**Finding the thickness of a film with (100) faces at which MgZnCdO3 (Imm2) reaches a target electron affinity**

This search varies the thickness of a film with (100) faces for MgZnCdO3 (Imm2) until its electron affinity comes within 0.02 eV of 4.53 eV. Each run uses PBEsol in Quantum ESPRESSO. Runs are possible only at 5, 6.7, 8.3 and 10 Å.

We start at 5 Å and get 4.27 eV. The first run uses the setting at one end of the range and gives a value that is too low. Only settings on one side remain, so 8.3 Å comes next. It gives 4.53 eV. The value falls within the tolerance. No further run is needed.